Problem: which of 8 crystals of three elements has a minimum direct gap of 3.7 eV, within 0.2 eV? The minimum direct gap is calculated with rSCAN in VASP, one candidate at a time.

The following table lists the mean nearest-neighbour distance of each candidate, known from earlier calculations.

```
candidate  structure  mean nearest-neighbour distance (Å)
RbCdBr3       P6_3mc                                 2.99
Na2Cd3Te4      P-43m                                 2.92
GaInP2         P-4m2                                 2.42
ScIn3N4        P-43m                                 2.13
CaCO3           R-3c                                 1.50
MgZnO2          P3m1                                 1.97
LiBF4          P-43m                                 1.49
BiSbO4          Cmcm                                 2.02
```

In earlier results for crystals of three elements, the mean nearest-neighbour distance and the minimum direct gap mostly move in opposite directions: a larger mean nearest-neighbour distance, a smaller minimum direct gap. This trend guides the search among the candidates.

The search begins with Na2Cd3Te4, which gives 1.3 eV. Since the value is below the target, we move to a smaller mean nearest-neighbour distance and take GaInP2, whose mean nearest-neighbour distance is 2.42 Å. The result is 1.3 eV. The last result is too low, so the next candidate has a smaller mean nearest-neighbour distance: MgZnO2, with 1.97 Å. It gives 2.3 eV. Too low, so a smaller mean nearest-neighbour distance is chosen: CaCO3, at 1.50 Å. Result: 5.8 eV. The search ends without a match. From the results so far and the rule that guided the search, the wanted crystal should have a mean nearest-neighbour distance between 1.50 Å and 1.97 Å, but none of the untried candidates falls in that interval. The closest result was that of MgZnO2, at 2.3 eV.